### Searching films with (010) faces that contain phosphorus for a given electron affinity

We want to find, among 13 films with (010) faces that contain phosphorus, one with an electron affinity of 4.006 eV (within 0.050 eV). Each candidate is calculated in turn using PBEsol in VASP. For each candidate we already have the band gap from earlier calculations:

| candidate | crystal structure | film | band gap (eV) |
|---|---|---|---|
| Al3Ga3Sb2As3P(010) | Cm | 12.3 Å | 0.714 |
| AlGaIn3P5(010) | Imm2 | 6.0 Å | 0.252 |
| AlBPN(010) | Cm | 6.1 Å | 1.221 |
| Ga3Sb2P(010) | Imm2 | 12.5 Å | 0.221 |
| AlIn2P3(010) | Imm2 | 6.1 Å | 0.574 |
| Al2B3P5(010) | Cm | 5.1 Å | 0.150 |
| Al3SbPN(010) | Cm | 3.6 Å | 1.696 |
| Al2GaAs2P(010) | Imm2 | 17.8 Å | 0.889 |
| AlIn2Sb2P(010) | Imm2 | 8.8 Å | 0.377 |
| AlGaInP3(010) | Imm2 | 5.9 Å | 0.331 |
| SbPO4(010) | P2_1/m | 18.2 Å | 3.578 |
| Al2GaIn2P5(010) | Cm | 6.0 Å | 0.530 |
| Ga3InSb2AsP(010) | Cm | 8.4 Å | 0.847 |

Earlier results show that, for films with (010) faces that contain phosphorus, those with a larger band gap mostly have a smaller electron affinity. The choice of candidates follows this.

1. I started with Al2B3P5(010), whose electron affinity comes out as 4.935 eV.
2. The value is above the target. A crystal with a larger band gap is needed, so I took Al3SbPN(010) (band gap of 1.696 eV), and it gives 3.896 eV.
3. From a straight line through the two most recent results, the target should sit at a band gap of about 1.532 eV. The best match left is AlBPN(010) at 1.221 eV, giving 3.764 eV.
4. Against the trend, AlBPN(010) ends up further from the target. That means the band gap does not account for everything. Since the result is too low, I moved to a crystal with a smaller band gap, namely Ga3InSb2AsP(010) (0.847 eV), which gives 3.992 eV.

That is within tolerance, so this crystal is the answer to the search.